You wanted to know at which biaxial strain in the (11-20) plane Al2FeCoAs2 (R-3m) has a density of 5.812 g/cm³, to within 0.010 g/cm³. I ran PBE in GPAW 26.7.0 at several settings to find out. The setup allows runs at -2, -1, 0, +1 and +2 %, but not at any other setting.

At -2 %, the first result was 5.986 g/cm³.
With the current value too high, and given that stretching a crystal usually lowers its density, the sensible next step was 0 %. It produced 5.862 g/cm³.
Drawing a straight line through the last two results puts the target near +0.8 %, so I went to the closest setting, +1 %, and got 5.805 g/cm³.
Since that falls inside the tolerance, no further runs were needed. In total it took three runs.